Among 15 crystals that contain carbon, we look for one with a shear modulus of 141 GPa, to within 5 GPa. Each candidate is calculated in turn with PET-MAD-S 1.6, using UPET 0.3.1. The table below gives the formation energy of the candidates, as found in earlier calculations.

```
candidate     structure  formation energy (eV/atom)
HfTa3C4            Pmmm                     -0.8380
TaC         zinc blende                     -0.2389
Ta4NbC5           P-6m2                     -0.3021
TiNbAlC             R3m                     -0.7079
NbRuMoC           P-6m2                     -0.2012
Ta3NbC4            C2/m                     -0.7285
TaVCN                Cm                     -0.8895
ZnCdC2N4           R-3m                     -0.0955
NaIn2TlC2         P-6m2                      0.7585
NbSiC2              R3m                     -0.0195
TiTa2VC2             Pm                     -0.7031
Zr2TaSi3C6         P3m1                     -0.1639
Ge5Sn4C             R3m                      0.4117
ScTaC2         P6_3/mmc                     -0.7060
Zr8SiCN6           C2/m                     -1.5032
```

Earlier results for crystals that contain carbon show that those with a higher formation energy mostly have a lower shear modulus, and this guides the choice.

The first candidate is TaVCN, and its shear modulus comes out as 189 GPa.

We are above the target, so we move to a higher formation energy and take Ta4NbC5 (-0.3021 eV/atom). The result is 100 GPa.

Treating the last two results as lying on a straight line, we expect the target near a formation energy of -0.5727 eV/atom. We take TiTa2VC2, whose formation energy of -0.7031 eV/atom is closest, and get 111 GPa.

The value falls short, so we go to HfTa3C4, whose formation energy of -0.8380 eV/atom is lower. We obtain 144 GPa.

This crystal satisfies the requirement, and we can stop after four runs.